Among 10 crystals that contain germanium, we look for a density of 5.98 g/cm³. A deviation of up to 0.10 g/cm³ is accepted. Candidates are calculated one by one with rev-vdW-DF2, using Quantum ESPRESSO. For every candidate, we already know the mean atomic mass:

```
candidate    structure  mean atomic mass (u)
GeTe               R3m                100.11
CdGe2Cl6         P-3m1                 52.26
TlGeF3          P2_1/m                 66.80
CdGe2SnO5         P3m1                 50.71
GeSn2C           P-6m2                 80.52
Ge2BiSb3Te8         Cm                124.31
Ge2BiSbTe5         R3m                123.78
GePbS2          Pmc2_1                 85.99
Ge2BiSbSe5        P3m1                 96.76
MgGe2           rutile                 56.52
```

We use a trend from earlier results. In crystals that contain germanium, the density is mostly higher when the mean atomic mass is higher.

First candidate: CdGe2SnO5. Result: 5.73 g/cm³.

Since the result is too low, we choose a crystal with a higher mean atomic mass. This is MgGe2, at 56.52 u. Its result is 3.72 g/cm³.

For MgGe2, the value moved the wrong way. The mean atomic mass alone does not decide the result. We continue. Since the result is too low, we choose a crystal with a higher mean atomic mass. This is GeTe, at 100.11 u. Its result is 6.04 g/cm³.

GeTe gives 6.04 g/cm³. This is within the tolerance, so the search ends here after three runs.